Question: at which biaxial strain in the (100) plane does the minimum direct gap of Ba2ZnHgO4 (P2) reach 1.428 eV, within 0.010 eV? The answer is obtained from LDA calculations in SIESTA. Lattice parameters and atomic positions come from an earlier relaxation with PBE. Calculations are available only at 0, +1.5, +3 and +4.5 %.

Run 1: 0 %, result 1.638 eV. Run 1 was placed at a boundary setting and returned a value above the target. All remaining candidates lie on one side of it. The next run, at +3 %, returned 1.515 eV.

A straight line through the last two runs reaches the target at about +5.1 %. The nearest available setting is +4.5 %, which gives 1.429 eV. This satisfies the tolerance for the target value 1.428 eV, and the search ends after three runs.